**Dependence of the density of RbMnF3 (cubic perovskite) on biaxial strain in the (001) plane**

This section determines the biaxial strain in the (001) plane at which the density of RbMnF3 (cubic perovskite) reaches 4.417 g/cm³, within 0.010 g/cm³, using PET-OMat-S+D3(BJ) calculations in UPET 0.3.1. Runs can be carried out at -4.5, -3, -1.5 and 0 %, and at no other setting.

The opening run is made at 0 % and gives 4.170 g/cm³. The value obtained so far is too low. Since stretching a crystal usually lowers its density, the next run uses −3 %, which gives 4.333 g/cm³.

Following a straight line through the two latest results leads to about −4.5 %. The nearest setting, −4.5 %, produces 4.414 g/cm³. With the result inside the tolerance, the search is complete after three runs.